Among 11 crystals that contain aluminium, the aim was to find one whose formation energy is -0.1960 eV/atom, give or take 0.0300 eV/atom. Each candidate was calculated in turn with PBEsol, using VASP. The table below gives the mean nearest-neighbour distance for each candidate, taken from earlier calculations.

| candidate | structure | mean nearest-neighbour distance (Å) |
|---|---|---|
| TiAl2Co2 | I4mm | 2.4638 |
| Al2GaInSb2As2 | Pmm2 | 2.5502 |
| AlIn3As2P2 | Cmm2 | 2.4757 |
| AlGaAu | R-3m | 2.5918 |
| Al3AsN2 | P3m1 | 1.9881 |
| Al5InPN5 | P3m1 | 1.9320 |
| AlGa2Sb2As | I-4m2 | 2.7469 |
| Al3InAs3P | Amm2 | 2.4335 |
| YAl4GaN6 | Cm | 1.9193 |
| Sc2Al2GaSb5 | Cm | 2.6937 |
| Al2CoRu | P4mm | 2.5071 |

Past results for crystals that contain aluminium show the mean nearest-neighbour distance and formation energy rising together for the most part, with a larger mean nearest-neighbour distance generally meaning a higher formation energy. That shaped the order of the search.

1. Al3InAs3P was calculated first and gave a formation energy of -0.3876 eV/atom.
2. With the result too low, I turned to AlGaAu, which has a larger mean nearest-neighbour distance (2.5918 Å), and obtained -0.3517 eV/atom.
3. Since the result is below the target, I picked Sc2Al2GaSb5, whose mean nearest-neighbour distance is larger, at 2.6937 Å. It came out at -0.1878 eV/atom.

So this is the crystal in question, and the search ended after three runs.